Goal: find the share of Ga replaced by Al at which GaCo (CsCl type) has a volume per atom of 11.981 Å³ within 0.020 Å³, using PBE calculations in GPAW. At settings other than 0, 25, 50, 75 and 100 %, no runs can be done.

With 75 % as the starting point, the value is 11.766 Å³. That is too low, and one run does not show which way to go, so a second run follows at 100 %. It gives 11.660 Å³. Following a straight line through the last two runs leads to about 24 %. At 25 %, nearest to that, the result is 11.974 Å³. This falls within the tolerance, so the search for 11.981 Å³ ends with three runs.